We searched 8 crystals of space group I4_1/amd for a band gap of 2.0 eV within 0.1 eV, calculating one candidate at a time with AM05 in SIESTA 5.4.2. Relaxation of the structures was done earlier with r2SCAN.

Listed below is the mean atomic mass of each candidate, already known:

| candidate | mean atomic mass (u) |
|---|---|
| TiO2 | 27 |
| HfZnN2 | 68 |
| MgCrO4 | 23 |
| VO2 | 28 |
| CaHfN2 | 62 |
| MgHfN2 | 58 |
| SrCu2O2 | 49 |
| SiGe2 | 58 |

Earlier results show that, for crystals of space group I4_1/amd, the band gap is mostly smaller when the mean atomic mass is higher. This guides which candidate comes next.

First up is MgHfN2: 0.7 eV. Since the value is too low, we pick VO2 with its lower mean atomic mass (28 u) and obtain 0.0 eV. VO2 took the value further from the target despite its mean atomic mass, so the rule of thumb has limits here. We continue. Since the value is too low, we pick MgCrO4 with its lower mean atomic mass (23 u) and obtain 2.0 eV. That is within tolerance. This crystal is the one looked for, and the search ends.